This entry records a search among 13 crystals that contain iodine for one with a density of 3.462 g/cm³, to within 0.070 g/cm³. Candidates are calculated one after another using optB88-vdW in CP2K.

The following table gives the known mean atomic mass of each candidate.

| candidate | structure | mean atomic mass (u) |
|---|---|---|
| PbIBr | R3m | 138 |
| CsRbIBr | P4/mmm | 106 |
| Rb2IBr | P4/mmm | 94 |
| LuPbAsI2 | P-6m2 | 142 |
| SnPbI4 | R-3m | 139 |
| SnIBr | P3m1 | 109 |
| RbI | rock salt | 106 |
| CsGeI2Br | Pmmm | 108 |
| CsPbI2Br | Pmmm | 135 |
| Cs2HfI6 | Fm-3m | 134 |
| SrIBr | P3m1 | 98 |
| CsI | CsCl type | 130 |
| PbBiAsI2 | P-6m2 | 149 |

For crystals that contain iodine, previous results indicate that the density is mostly higher when the mean atomic mass is higher. This is used to order the candidates.

The search began with PbBiAsI2. Its density came out as 5.319 g/cm³.

The value lies above the target. The next calculation was for CsRbIBr, which has a lower mean atomic mass (106 u), and the result was 3.521 g/cm³.

The result matches the target of 3.462 g/cm³, so this is the crystal that was looked for. The search took two runs.